We have 11 crystals of space group Pm that contain chlorine and want one whose band gap is 3.23 eV, give or take 0.10 eV. The band gap is calculated with the unnamed code at the PBEsol level, one crystal at a time.

Earlier calculations provide the following values of the volume per atom for the candidates.

```
candidate	volume per atom (Å³)
Ba4ClF7	20.19
Ba4Cl3F5	23.02
Ba4Cl5F3	24.70
Cs4Sn4Br5Cl7	33.06
Ba2SrPbI2Cl2F4	24.40
La2Br5Cl	29.49
BaPbIClF2	24.43
LaScBr4Cl2	29.09
La2BrCl5	26.53
LaBr2Cl	28.68
ScBr2Cl	31.12
```

Among crystals of space group Pm that contain chlorine, a larger volume per atom has mostly gone with a smaller band gap in earlier results, and this helps us decide what to try next.

The first candidate is Ba4Cl5F3. Its band gap comes out as 5.12 eV. The result is above the target, so the next candidate should have a larger volume per atom. We choose La2Br5Cl, with 29.49 Å³, and get 3.18 eV. The result is near enough to 3.23 eV, and this crystal is the one we wanted.